Finding the strain along [001] under uniaxial stress that gives Fe3Ni5Pt4 (Pmmm) the wanted mean nearest-neighbour distance

Question: which strain along [001] under uniaxial stress brings the mean nearest-neighbour distance of Fe3Ni5Pt4 (Pmmm) to 2.5483 Å, within 0.0009 Å? We use PBEsol calculations in VASP to find out. Only the settings -1.2, 0, +1.2 and +2.4 % can be used for the runs.

The search starts at +1.2 %, with a result of 2.5600 Å.
The current value is too high. Because stretching a crystal usually moves its atoms apart, the next setting is 0 %. This run gives 2.5541 Å.
From the last two runs, a straight line points to about -1.2 %. We use -1.2 %, the nearest available setting. The result is 2.5484 Å.
This is within the tolerance, so the search ends.

Here are all the runs, listed in the order in which they were done.

| strain (%) | mean nearest-neighbour distance (Å) |
|---|---|
| 1.2 | 2.5600 |
| 0 | 2.5541 |
| -1.2 | 2.5484 |